### Picking out one of the crystals of space group I4/mmm by its maximum zone-centre phonon frequency without LO shift

Which of these 9 crystals of space group I4/mmm has a maximum zone-centre phonon frequency without LO shift of 204 cm⁻¹, within 9 cm⁻¹? I calculated the maximum zone-centre phonon frequency without LO shift one candidate at a time with PET-OMAD-S in UPET.

Earlier calculations give the mean nearest-neighbour distance of every candidate, listed below.

| candidate | mean nearest-neighbour distance (Å) |
|---|---|
| LaOs2Si2 | 2.560 |
| Sn3Te2Se | 3.027 |
| BaRu2As2 | 2.619 |
| Cd5Te4Se | 2.900 |
| Na2Mg5Sn3 | 2.977 |
| ZrSi2 | 2.663 |
| InPd3 | 2.772 |
| ScZn2 | 2.701 |
| Ta2S5 | 2.315 |

Among crystals of space group I4/mmm, a larger mean nearest-neighbour distance has mostly gone with a lower maximum zone-centre phonon frequency without LO shift in earlier results, so the search uses that as a guide.

I started with ZrSi2, which gives a maximum zone-centre phonon frequency without LO shift of 292 cm⁻¹.

The result is above the target, so the next candidate should have a larger mean nearest-neighbour distance. Cd5Te4Se has 2.900 Å and comes out at 145 cm⁻¹.

A straight line through the last two results puts the target at a mean nearest-neighbour distance of about 2.805 Å. Among the remaining candidates, InPd3 comes nearest, at 2.772 Å. It gives 202 cm⁻¹.

That matches the target of 204 cm⁻¹, and the search is done after three runs.